Setting pressure so that HfSiO4 (P-3m1) has the wanted lattice parameter a

Search over pressure for HfSiO4 (P-3m1): the lattice parameter a should come to 5.5679 Å within 0.0020 Å. Calculations: CHGNet 0.3.0, the chgnet package. The available settings are 0, 0.5, 1 and 2 GPa, and no runs can be made at other values.

The first run, at 2 GPa, gives 5.5213 Å. The last result is too low, and pressure usually shortens the lattice parameters. The next run therefore uses 0.5 GPa and gives 5.5575 Å. The last two points put the target near 0.07 GPa on a straight line. Run at 0 GPa, the nearest available, gives 5.5685 Å. This meets the target within the tolerance, and no further runs are needed.